Among 12 crystals of space group Cm, the aim was a density of 3.5 g/cm³ to within 0.2 g/cm³. Each candidate was calculated in turn with PBEsol in Quantum ESPRESSO 7.5. The table gives the mean atomic mass of each candidate, known in advance.

```
candidate     mean atomic mass (u)
NaLiAlCoO4                      22
ScAlGa2In2N6                    44
TiWCN                           64
Sc3B5N8                         19
AlGaInSb3                       96
ZrHfTi4N6                       45
Ga4SbAs2P                       73
CoNi2RuSi8                      42
Mg2MoSiO7                       26
ScAlGa2O6                       31
TaNb3As2P2                      84
InAlN2                          42
```

We relied on a trend seen earlier for crystals of space group Cm, where those with a higher mean atomic mass mostly also had a higher density. For the first candidate, InAlN2, the density came out as 5.5 g/cm³. The value exceeded the target, so we moved to a lower mean atomic mass and took Sc3B5N8 (19 u), which gave 3.3 g/cm³. This was the crystal being looked for, and the search ended there.